## Solving for the strain along [0001] under uniaxial stress at which GeC (P6_3/mmc) reaches a target minimum direct gap

At which strain along [0001] under uniaxial stress does the minimum direct gap of GeC (P6_3/mmc) come to 0.479 eV, within 0.010 eV? We answer this with LDA calculations in Elk. Before these calculations, the structures had been relaxed with r2SCAN+rVV10. The available settings are -3.6, -2.4, -1.2 and 0 %. No others can be used.

A run at −3.6 % comes first. It returns 0.337 eV. An extreme setting was tried first. The value there is too low. Only one direction is left open. Setting −1.2 % is run next. It yields 0.485 eV. That lies within the tolerance. The search took two runs. An interpolation between the runs puts exactly 0.479 eV at about −1.30 %.